The aim is to find the biaxial strain in the (010) plane at which Ta5Ag3 (C2/m) has a volume per atom of 18.04 Å³ to within 0.02 Å³, using MACE-MPA-0 in MACE. The settings open to us are limited to -0.8, 0, +0.8 and +1.6 %.

A first calculation at 0 % yields 17.74 Å³.

The current value is too low. As stretching a crystal usually gives it more volume, +0.8 % is the sensible next step, and it gives 17.89 Å³.

A straight line through the last two runs reaches the target at about +1.60 %. The nearest available setting is +1.6 %, which gives 18.04 Å³.

That meets the tolerance, and the search finishes after three runs.

The runs described above are listed below in the order in which they were carried out.

| strain (%) | volume per atom (Å³) |
|---|---|
| 0 | 17.74 |
| 0.8 | 17.89 |
| 1.6 | 18.04 |